The lattice parameter c of Te (P3_121) should reach 5.133 Å, within 0.040 Å. The share of Te replaced by Se needed for this is found from LDA calculations in GPAW. Calculations are available only at the following settings: 0, 33.3, 66.7, 83.3 and 100 %.

The run at 83.3 % comes first and gives 5.262 Å.

A second run is needed to find the direction, since the value is too high. At 100 % it gives 5.126 Å.

This is within the tolerance, which ends the search after two runs.